The task is to find the strain along [0001] under uniaxial stress at which WSeO (P-6m2) has a minimum optical phonon frequency of 21.34 cm⁻¹. A deviation of 0.40 cm⁻¹ is allowed. Each run uses rev-vdW-DF2 in VASP 6.6.1. Only a fixed set of settings is available. These are -4.5, -3, -1.5 and 0 %.

We start at 0 %. The result is 16.56 cm⁻¹. The first run was made at an extreme setting. Its result was too low. That leaves only the settings on one side. The next choice is -1.5 %, which gives 18.58 cm⁻¹. Draw a straight line through the last two results. It meets the target near -3.5 %. The closest setting we can use is -3 %, which gives 21.38 cm⁻¹. The value lies within the tolerance. We stop after three runs.